This entry records a search for the biaxial strain in the (001) plane at which Mg6Te5Se (Cmmm) has a volume per atom of 26.4 Å³, to within 0.1 Å³. All runs use MACE-MPA-0 in MACE. No settings other than 0, +0.8, +1.6 and +2.4 % could be computed in this series.

A first calculation was made at 0 %. It gave 25.9 Å³. The present result is too low, and because stretching a crystal usually gives it more volume, the appropriate side of the range is clear. The next run, at +1.6 %, returned 26.4 Å³. The target is thus met within the tolerance, and the search concludes.